At which biaxial strain in the (001) plane does the volume per atom of Co3RuSi2Ge2 (Cm) reach 12.90 Å³, within 0.02 Å³? This question is answered by calculations with PBE in CP2K. Each run must use one of the following settings: -3, -2, -1 and 0 %.

A first calculation is made at -1 %. The result is 13.16 Å³.

Because the current value is too high and stretching a crystal usually gives it more volume, the setting is moved accordingly. The run at -3 % gives 12.90 Å³. With this value the target of 12.90 Å³ is met within the tolerance, and the search is finished.